At what biaxial strain in the (100) plane does the band gap of KLaZr2O6 (I-42m) reach 3.438 eV, within 0.010 eV? We answer this with PBEsol calculations in VASP. We can carry out calculations at 0, +1.5, +3 and +4.5 %, and at no other settings.

At 0 % the result is 3.717 eV.

Starting from an extreme setting gave a value above the target. That leaves only the settings on one side, and +3 % comes next, at 3.554 eV.

Drawing a straight line through the last two results suggests about +5.1 %. The nearest setting we can use is +4.5 %, giving 3.443 eV.

That is within the tolerance of the target, so the search stops here.

For reference, the table below gives every run in the order it was made.

```
strain (%),band gap (eV)
0,3.717
3,3.554
4.5,3.443
```